Among 12 crystals of space group P3m1, we search for one with a Debye temperature of 512.3 K within 10.0 K. Candidates are computed one by one using PET-OMAD-S in UPET. Previously calculated values of the mean nearest-neighbour distance for all candidates are collected in the table that follows.

| candidate | mean nearest-neighbour distance (Å) |
|---|---|
| Cd6Te2SeS3 | 2.59 |
| VSi3C4 | 1.89 |
| MgZnCd2S4 | 2.42 |
| Ga6Sb2AsP3 | 2.42 |
| TaNb3Si2C6 | 1.99 |
| YAlO3 | 1.96 |
| Zn3BeS4 | 2.23 |
| AlIn2Sb2P | 2.61 |
| AlNiCu | 2.45 |
| NbSiGeC | 2.09 |
| Mg3CdTeS3 | 2.50 |
| VWSi2C4 | 1.91 |

The choice of candidates relies on a trend from earlier results for crystals of space group P3m1: a larger mean nearest-neighbour distance mostly goes with a lower Debye temperature.

The first candidate, VSi3C4, gives a Debye temperature of 880.8 K.

Next is MgZnCd2S4, whose mean nearest-neighbour distance of 2.42 Å is larger. Its result is 259.3 K.

The linear estimate for mean nearest-neighbour distance is about 2.20 Å. Of the remaining candidates, Zn3BeS4 (2.23 Å) is nearest and returns 393.6 K.

Linear estimation from the latest pair suggests a mean nearest-neighbour distance near 2.06 Å, so NbSiGeC (2.09 Å) is next, yielding 405.6 K.

A smaller mean nearest-neighbour distance is needed, and VWSi2C4 (1.91 Å) is calculated next, returning 519.2 K.

This crystal is the one sought, and the search ends after five runs.